Crystals that contain zinc: selecting by transverse speed of sound

Question: which of 16 crystals that contain zinc has a transverse speed of sound of 1.35 km/s, within 0.09 km/s? The transverse speed of sound is calculated with PET-OMat-S+D3(BJ) in UPET 0.3.1, one candidate at a time. The table lists the mean nearest-neighbour distance of each candidate. The values come from earlier calculations.

```
candidate,structure,mean nearest-neighbour distance (Å)
ZnAlSbTe,R3m,2.6311
ZnIn4CdSe8,C2,2.5694
Mg3Zn5Te2Se6,P1,2.5013
Zn3HgSeS3,Pm,2.3810
Zn2BeSeS2,P3m1,2.2590
Lu2ZnS4,spinel,2.4490
Mg4ZnO5,I4/mmm,2.1040
Zn3Cd3Te4S2,Pm,2.5460
ZnSiN2,R-3m,1.9864
ZnCdO2,P3m1,2.0345
ZnHg4Te5,Imm2,2.7584
Zr2TiZn3N6,P31m,2.0118
Zn3HgSe4,Cm,2.4790
Zn6TeS5,P31m,2.3534
Zn3HgTe4,P3m1,2.6609
ZnCdSe2,P3m1,2.5050
```

Earlier data on crystals that contain zinc help here. Those with a larger mean nearest-neighbour distance tend to have a lower transverse speed of sound. So the mean nearest-neighbour distance points to the next candidate.

For Zn3HgTe4, the first candidate, the calculation gives 1.69 km/s.

Since the result is too high, the next candidate has a larger mean nearest-neighbour distance. This is ZnHg4Te5, with 2.7584 Å. Its result: 1.38 km/s.

That is close enough to 1.35 km/s. This crystal is the answer.